Here I look among 13 crystals of three elements for one with a mean nearest-neighbour distance of 2.873 Å within 0.030 Å, calculating each candidate in turn with PBEsol in VASP 6.6.1.

Known in advance is the mean atomic mass of each candidate, as follows.

| candidate | mean atomic mass (u) |
|---|---|
| Hg4TeSe3 (P3m1) | 146 |
| ZnCo2As (Heusler) | 65 |
| BaRu2As2 (I4/mmm) | 98 |
| NbSbO4 (Pnna) | 46 |
| MgBeO2 (P3m1) | 16 |
| CsICl2 (R-3m) | 83 |
| ZrHf4N5 (I4/mmm) | 88 |
| AlSn3N (Pm-3m) | 79 |
| Co2NiGe (Heusler) | 62 |
| Cd4HgS5 (R3m) | 81 |
| CsTlCl3 (Fm-3m) | 89 |
| CoPdSi2 (Pmn2_1) | 55 |
| Ni2PBr (P-4m2) | 57 |

In earlier results for crystals of three elements, the mean nearest-neighbour distance is mostly larger when the mean atomic mass is higher. This tells me which candidate to try.

I start with CsICl2, whose mean nearest-neighbour distance comes out as 2.809 Å. The result is below the target. Next I try CsTlCl3, whose mean atomic mass is higher (89 u), and obtain 2.893 Å. This is the crystal I was looking for, found after two runs.